## The strain along [001] under uniaxial stress at which Ni3PtSi3Ge (Pm) attains a chosen mean nearest-neighbour distance

Here the question is at which strain along [001] under uniaxial stress the mean nearest-neighbour distance of Ni3PtSi3Ge (Pm) comes to 2.338 Å (within 0.001 Å). Calculations with SevenNet-l3i5 in SevenNet 0.13.0 provide the answer. Runs are available at -3, -1.5, 0, +1.5 and +3 % and at no other settings.

Beginning at -1.5 %, we find 2.333 Å. The value so far is too low. Since stretching a crystal usually moves its atoms apart, the next run moved to +1.5 %, which gave 2.338 Å. The run at +1.5 % gives 2.338 Å, which meets the target, so we stop here after two runs.